For TiSiC2 (R3m), we seek the thickness of a film with (11-20) faces that yields a surface energy of 2.28 J/m² to within 0.01 J/m², by means of PBEsol calculations in VASP 6.6.1. The search is restricted to the discrete settings 4.8, 6.3, 7.9 and 9.5 Å.

Starting at 9.5 Å, we obtain 2.08 J/m². The starting setting lay at the end of the available range and produced a value that was too low. Only settings on one side are thus admissible, and 6.3 Å, tested next, gives 2.13 J/m². Moving further in the same direction, to 4.8 Å, is required, as the last step did not go far enough. The result is 2.28 J/m². The result agrees with 2.28 J/m² to within the tolerance, so the search ends here, after three runs in total.